We seek the pressure at which LuScSi2O7 (C2) attains a band gap of 4.86 eV to within 0.01 eV, determining it through PBEsol calculations in GPAW. Because runs can be performed only at 0, 2, 4 and 8 GPa, the discussion that follows is confined to these settings.

The first run, at 8 GPa, gives 4.94 eV.

A value that is too high at the very end of the range leaves only the settings on one side to be tried, and the search accordingly moved to 4 GPa, where the result was 4.86 eV. This value is within the tolerance of the target, so no further runs were needed, and the search was complete after two runs.